The task was to identify which of 12 crystals that contain oxygen has a band gap of 5.102 eV within 0.300 eV. The band gap was computed successively for individual candidates with r2SCAN+D3(BJ) in the unnamed plane-wave code. Earlier calculations provide the formation energy for all candidates, as summarised below.

```json
[
  {"candidate": "Ca2SiO4 (I4/mmm)", "formation energy (eV/atom)": -3.25},
  {"candidate": "ZrSnO4 (I4_1/a)", "formation energy (eV/atom)": -2.78},
  {"candidate": "H3C4S2NO (P-1)", "formation energy (eV/atom)": -0.20},
  {"candidate": "Sr2SiO4 (I4/mmm)", "formation energy (eV/atom)": -3.15},
  {"candidate": "IrO2 (rutile)", "formation energy (eV/atom)": -0.95},
  {"candidate": "Li3AlGa2O6 (Cm)", "formation energy (eV/atom)": -2.27},
  {"candidate": "CO2 (R-3c)", "formation energy (eV/atom)": -1.40},
  {"candidate": "H3Se2C4NO (P-1)", "formation energy (eV/atom)": -0.10},
  {"candidate": "Al2O3 (R-3c)", "formation energy (eV/atom)": -3.36},
  {"candidate": "H2C6S2I2O (P-1)", "formation energy (eV/atom)": 0.02},
  {"candidate": "Te2H3C4NO (P-1)", "formation energy (eV/atom)": 0.00},
  {"candidate": "BaTiO3 (P4mm)", "formation energy (eV/atom)": -3.46}
]
```

Among crystals that contain oxygen, a higher formation energy has mostly been found together with a smaller band gap in earlier results, and the selection of candidates was guided accordingly.

The first candidate, Al2O3, gives a band gap of 7.246 eV.

As the result exceeds the target, we turned to a crystal with a higher formation energy, namely Li3AlGa2O6 (−2.27 eV/atom), which yields 1.815 eV.

A straight line through the two most recent results meets the target at a formation energy near −2.93 eV/atom. The nearest remaining candidate, ZrSnO4 with −2.78 eV/atom, gives 4.010 eV.

Linear estimation from the two most recent results points to a formation energy of about −3.03 eV/atom. Among the remaining crystals, Sr2SiO4, with −3.15 eV/atom, is closest and gave 4.707 eV.

As the result falls short of the target, we turned to a crystal with a lower formation energy, namely Ca2SiO4 (−3.25 eV/atom), which yields 4.901 eV.

The result lies within the tolerance, and this crystal is therefore the one sought.